LiAsF6 (R-3): setting the density by means of biaxial strain in the (0001) plane

The biaxial strain in the (0001) plane is varied until the density of LiAsF6 (R-3) equals 3.61 g/cm³ to within 0.01 g/cm³. Each run is a calculation with PET-MAD-S 1.6 in UPET. The set of admissible settings is restricted to -1.6, -0.8, 0, +0.8 and +1.6 %.

A first calculation is carried out at 0 %. It gives 3.53 g/cm³. The present value is too low. As stretching a crystal usually lowers its density, the appropriate next setting is -1.6 %. The calculation at this setting gives 3.61 g/cm³. As this lies within the tolerance, the search terminates here.